At which biaxial strain in the (001) plane does the volume per atom of La2Ga3Ir2Sb3 (Cm) come to 23.831 Å³, give or take 0.030 Å³? We answer this with PBE runs in SIESTA 5.4.2. The available settings are limited to -1, 0, +1 and +2 %, and the answer must be sought among these.

We started at 0 % and got 23.630 Å³.

+1 % is the next setting to try, since the current value is too low and stretching a crystal usually gives it more volume. It comes out at 23.851 Å³. That is within the tolerance, so the search stops here after two runs.